Calculations with PBE, performed in VASP, are used to locate the share of In replaced by Al at which In2O3 (R-3c) has a volume per atom of 11.18 Å³, within 0.30 Å³. Calculations are available only at the following settings: 0, 25, 50, 75 and 100 %.

The search begins at 25 %, where the result is 11.97 Å³. This is too high, and a single run does not show which way to go, so a second run is made at 75 %. It gives 9.74 Å³.

A linear estimate from the two most recent results points to roughly 43 %. The closest setting that can be used is 50 %, and it yields 10.55 Å³. This search finds no suitable setting. The results for the neighbouring settings 25 % and 50 % enclose 11.18 Å³, though neither comes within the tolerance. The nearer result belongs to 50 %, at 10.55 Å³, and a linear interpolation between the pair meets the target at about 39 %.